Search among films that contain tin for a target band gap

Which of 15 films that contain tin has a band gap of 2.47 eV, within 0.10 eV? The band gap is calculated with PBEsol in the unnamed plane-wave code, one candidate at a time.

Earlier calculations give the mean nearest-neighbour distance for each candidate, as listed below.

| candidate | crystal structure | film | mean nearest-neighbour distance (Å) |
|---|---|---|---|
| La2Ni2Sn(100) | P4/mbm | 7.5 Å | 2.6122 |
| CuAuSn8(010) | C222 | 11.6 Å | 2.7342 |
| Fe3Sn(0001) | P6_3/mmc | 4.3 Å | 2.4531 |
| Ag2SnSeS2(100) | Cmc2_1 | 12.2 Å | 2.4259 |
| SnO2(010) | Pbca | 4.8 Å | 1.9783 |
| MgNi2Sn(110) | Heusler | 8.6 Å | 2.5658 |
| WSnO4(110) | I4_1md | 4.8 Å | 1.8363 |
| GeSn4Te2S3(010) | R3m | 6.2 Å | 2.6158 |
| Cu2AgSn(001) | Cmcm | 8.8 Å | 2.6766 |
| Sn4As3(10-11) | R-3m | 7.0 Å | 2.7411 |
| BeAg2SnS4(100) | I-4 | 8.4 Å | 2.2038 |
| CuSn(10-10) | NiAs type | 3.6 Å | 2.5293 |
| Zn2GeSnAs4(100) | I-4 | 5.7 Å | 2.4368 |
| SnPb2Se3(100) | Immm | 4.3 Å | 2.7658 |
| GeSn5C4(11-20) | R3m | 7.5 Å | 2.1877 |

The choice is guided by earlier results for films that contain tin: those with a larger mean nearest-neighbour distance mostly have a smaller band gap.

1. First, GeSn5C4(11-20) is calculated, giving 0.41 eV.
2. WSnO4(110) follows, as its mean nearest-neighbour distance of 1.8363 Å is smaller and the last result was too low. The result is 3.48 eV.
3. The last two results, joined by a straight line, suggest a mean nearest-neighbour distance near 1.9519 Å. Next is SnO2(010) (1.9783 Å), the closest remaining, with 2.41 eV.

The search is complete, since this crystal's result is within the tolerance.